**The lattice parameter c of TiCrP (P-62m) as a function of pressure, with a search for a target value**

For TiCrP (P-62m), I want the pressure that puts the lattice parameter c at 3.1292 Å, within 0.0050 Å. The runs use r2SCAN in VASP. The available settings are 0, 5, 10, 15 and 20 GPa, and I have no runs between them.

At 0 GPa, the first result is 3.2303 Å. The last result was too high. Since pressure usually shortens the lattice parameters, the target lies toward 5 GPa, and that run gave 3.2016 Å. Still short of the target, though on the right track, I continue to 15 GPa and obtain 3.1516 Å. The last two runs, joined by a straight line, point to about 19.5 GPa. I take 20 GPa as the nearest setting and obtain 3.1290 Å. With this, the search is done. The result is within the tolerance, and it took four runs.